Using Quantum ESPRESSO and LDA, we look for the pressure at which the calculated density of ZnO (zinc blende) equals 5.95 g/cm³, allowing a deviation of 0.01 g/cm³. You are limited to the settings 0, 2, 4 and 8 GPa, and no runs can be made at values in between.

Our first run is at 4 GPa, and it comes out at 6.09 g/cm³. Our current result is too high, and we know that pressure raises the density. This tells us which side of the range to search, and the next run, with 0 GPa, gives 5.95 g/cm³. That is close enough to the target of 5.95 g/cm³, and the search stops after two runs.